**Search over pressure for a target lattice parameter a in ReMoTe2S2 (Pm)**

For ReMoTe2S2 (Pm), runs with PBE+D3(BJ) in VASP search for the pressure that brings the lattice parameter a to 5.704 Å, within 0.008 Å. Runs are possible only at 0, 2, 4 and 8 GPa.

Starting at 0 GPa yields 5.790 Å. So far the result is too high. Because pressure usually shortens the lattice parameters, the search turns to 2 GPa. The run there gives 5.746 Å.

From the last two results, a straight line suggests roughly 3.9 GPa. The nearest choice is 4 GPa, which gives 5.704 Å. That meets the target of 5.704 Å: 4 GPa, with 5.704 Å, after three runs.